Here we search 12 crystals of space group P4/mmm that contain nitrogen for a longitudinal speed of sound of 6.3 km/s, allowing 0.2 km/s. The calculations use r2SCAN in the unnamed plane-wave code and treat one candidate at a time.

Earlier calculations provide the volume per atom of every candidate, which we collect here.

```
candidate  volume per atom (Å³)
HfTiN2                    10.67
Zr2TiTaN4                 11.10
ZrTiN2                    10.92
Sc2InN3                   11.82
ZrHfN2                    11.82
Y2Sc5InN8                 12.43
YGaN2                     12.60
Nb4CN3                    10.86
Sc3AlN4                   10.72
Sc2AlN3                   10.49
MgZr2IN3                  15.51
HfTiCN                    10.98
```

In earlier results for crystals of space group P4/mmm that contain nitrogen, crystals whose volume per atom is larger mostly have a longitudinal speed of sound that is lower. This gives us a reasonable order in which to try the candidates.

We start the search with Sc3AlN4 and obtain 10.3 km/s. We are above the target, and a crystal with a larger volume per atom comes next: MgZr2IN3, at 15.51 Å³. Its result is 5.7 km/s. That lies below the target, so we look for a smaller volume per atom. The choice is YGaN2, whose volume per atom is 12.60 Å³, and the result is 7.2 km/s. At this point the search has found no crystal that fits. The wanted volume per atom should lie between 12.60 Å³ and 15.51 Å³, as the results and the guiding rule indicate, and no candidate left to try lies in that range. Across three runs, the closest value was 5.7 km/s, for MgZr2IN3.